The task: find the thickness of a film with (110) faces at which AlNi (CsCl type) has a density of states near the Fermi level of 0.466 states/eV per atom, to within 0.003 states/eV per atom. We compute with PBE in Quantum ESPRESSO. The set of possible settings consists of 4.1, 10.2, 16.4 and 22.5 Å and nothing in between.

The first run, at 10.2 Å, gives 0.494 states/eV per atom. This exceeds the target, and one point cannot tell the direction. A second run at 16.4 Å gives 0.466 states/eV per atom. This matches the target 0.466 states/eV per atom within the tolerance, so no further run is needed. The search uses two runs.